We sought the pressure at which BaTiS3 (P6_3/mmc) had a volume per atom of 22.12 Å³, within 0.10 Å³, and answered the question with PBE in VASP 6.6.1. Only the settings 0, 1.5, 3, 4.5 and 6 GPa were open to calculation.

At 0 GPa, the first calculation yielded 23.46 Å³. The value obtained so far was too high. Since pressure lowers the volume per atom, the next run used 1.5 GPa, which gave 22.73 Å³. A straight line through the two most recent runs met the target at roughly 2.8 GPa. Since 3 GPa was the nearest available setting, it was taken next. It gave 22.10 Å³. Since the value was within the tolerance, the search concluded, having required three runs in all.

The runs described above are listed in the table below in the order in which they were carried out.

| pressure (GPa) | volume per atom (Å³) |
|---|---|
| 0 | 23.46 |
| 1.5 | 22.73 |
| 3 | 22.10 |